Screening crystals of space group R3m by mean nearest-neighbour distance

The task is to find, among 10 crystals of space group R3m, one with a mean nearest-neighbour distance of 1.9679 Å ± 0.0300 Å. Candidates are calculated one by one with PET-MAD-S 1.6 in UPET 0.3.1. The candidates and their known mean atomic mass are as follows:

| candidate | mean atomic mass (u) |
|---|---|
| ZnGeAsP | 61 |
| Al2In3Sb4N | 90 |
| Sr2LiPt | 94 |
| Zn3GaInO6 | 43 |
| CoPtSeO | 87 |
| Ga4As2PN | 59 |
| Zn2TeS | 73 |
| AlGa4As3N2 | 56 |
| MgPbTeSe | 110 |
| GaIn3Sb3P | 101 |

The candidates are crystals of space group R3m. In earlier results for such crystals, a higher mean atomic mass mostly went with a larger mean nearest-neighbour distance. This rule guides the search.

Sr2LiPt goes first and gives 2.8868 Å.

The value is too high. So the next pick is Zn3GaInO6, whose mean atomic mass is lower, at 43 u. It gives 1.9716 Å.

This is the crystal sought. The search took two runs.